Locating a wanted band gap among crystals that contain arsenic

Here the question is which of 12 crystals that contain arsenic reaches a band gap of 0.568 eV, within 0.070 eV. We answer it by calculating one candidate after another with HSE03 in VASP 6.6.1. All calculations start from structures that r2SCAN had already relaxed. We already know the mean atomic mass of every candidate and list it below.

```
candidate           mean atomic mass (u)
In7As6P (R3m)                         92
Al5Ga3Sb4As4 (Pm)                     71
B2BiAs (P-4m2)                        76
NiAs2 (Pa-3)                          70
Al2Ga2SbAs3 (Pmm2)                    67
AlAs (zinc blende)                    51
Hf3Si3As8 (C2)                        87
Al3SbAs2 (P3m1)                       59
Ag3AsSe4 (Pmn2_1)                     89
AlGaSbAs (P3m1)                       73
Ga3AlAs4 (P-43m)                      67
Al2Ga3As5 (I-4m2)                     64
```

For crystals that contain arsenic, earlier results link a higher mean atomic mass to a smaller band gap in most cases, and the search relies on this link. A calculation for Al3SbAs2, the first candidate, yields 1.240 eV. Too high, so we pick a crystal with a higher mean atomic mass. The choice is Al5Ga3Sb4As4, at 71 u, which gives 0.589 eV. This meets the target of 0.568 eV, so this crystal is the one sought.